At which biaxial strain in the (001) plane does the mean nearest-neighbour distance of Sn6Te2Se3S (C2/m) come to 2.971 Å, within 0.002 Å? Calculations with PBEsol in VASP answer this. No values are stored for settings other than -2.4, -1.2, 0, +1.2 and +2.4 %.

Starting at 0 % gives a value of 2.958 Å.
The value so far is too low. Since stretching a crystal usually moves its atoms apart, the next run uses +1.2 %, which gives 2.972 Å.
This is within the tolerance, so the search ends here.